**Locating a target Debye temperature within crystals that contain zirconium**

PBE calculations in CP2K are used to identify, among 13 crystals that contain zirconium, a crystal whose Debye temperature equals 775.5 K within 10.0 K. One candidate is calculated at a time. Earlier calculations provide the volume per atom of every candidate, and these values are collected below.

```
candidate                  volume per atom (Å³)
ZrZn2Al (P4/mmm)                           16.9
YZr3 (Cu3Au type)                          24.9
CaZrSeO2 (P4/mmm)                          18.9
ZrSnPb2O6 (P4/mmm)                         14.6
ZrSiO4 (F-43m)                             23.8
ZrCoAs (half-Heusler)                      16.7
ZrGeO3 (cubic perovskite)                  14.2
BaSrZr2O6 (Fm-3m)                          15.0
ZrIr3 (Cu3Au type)                         15.7
ZrTaSi2 (Pmmm)                             17.0
ZrSeO (P4/nmm)                             15.3
ZrHg3 (Cu3Au type)                         22.1
ZrSiCN (P4/mmm)                            11.2
```

For crystals that contain zirconium, it is known from earlier results that the Debye temperature is mostly lower where the volume per atom is larger. This relation is applied when candidates are chosen.

A value of 356.8 K is obtained for ZrSiO4, the first candidate. The result lies below the target, and the next candidate is therefore ZrSiCN, whose volume per atom is smaller at 11.2 Å³. A value of 776.0 K is obtained. This result is within the tolerance, so this crystal was identified as the one sought.